The question is which of 12 crystals that contain oxygen has a mean nearest-neighbour distance of 2.26 Å, within 0.02 Å. I calculated the mean nearest-neighbour distance with MACE-MPA-0 in MACE 0.3.16, one candidate at a time.

Known mean atomic mass for all candidates:

| candidate | mean atomic mass (u) |
|---|---|
| Nd2TiZnO6 (P4/mmm) | 50 |
| NaLiB2O4 (C2) | 14 |
| Sr2TiIrO6 (P4/mcc) | 51 |
| MgZn4O8 (F-43m) | 32 |
| LiGaO2 (Pna2_1) | 27 |
| Ba3ZrSn2O9 (P-3m1) | 59 |
| SiGe2SnO8 (Pmmn) | 35 |
| Ca4B3SbO10 (Cm) | 26 |
| Ca4SbPO (Cmcm) | 47 |
| MgZnAl3InO8 (Cm) | 30 |
| NaHgAs3O6 (R3) | 49 |
| SrLi2TaNbO7 (Cmmm) | 41 |

The earlier results for crystals that contain oxygen point to a trend: a higher mean atomic mass mostly goes along with a larger mean nearest-neighbour distance. That's what guides the choice here.

First up: Ca4B3SbO10, with a mean nearest-neighbour distance of 1.67 Å. That's too low, so next is a crystal with a higher mean atomic mass: Ba3ZrSn2O9, at 59 u. It gives 2.27 Å. This crystal fits 2.26 Å, which means the search is over after two runs.